# Hg2SeS (P3m1): setting the density by biaxial strain in the (0001) plane

For Hg2SeS (P3m1), the question is which biaxial strain in the (0001) plane gives a density of 7.407 g/cm³, to within 0.020 g/cm³. It is answered with PBE calculations in VASP 6.6.1. Only the following settings can be calculated: -3, -2, -1 and 0 %.

At 0 %, the first result is 7.352 g/cm³. So far the value is too low. It is known that stretching a crystal usually lowers its density. Accordingly, -1 % is tried next and gives 7.441 g/cm³. No available setting gives 7.407 g/cm³ within the tolerance. The neighbouring settings -1 % and 0 % bracket it, and -1 % is the closer, with 7.441 g/cm³. On a straight line between them, the target is reached at about -0.6 %.